Calculations with AM05 in SIESTA determine the strain along [100] under uniaxial stress that brings the band gap of KNa2Cl3 (Immm) to 4.958 eV within 0.004 eV. Only the settings 0, +1, +2 and +3 % are available for runs.

At 0 %: 5.000 eV. +2 % is tried next, as the first run, made at the outermost setting, came out too high and left settings on one side only. Result: 4.960 eV. The search is complete after two runs, as this result lies within tolerance.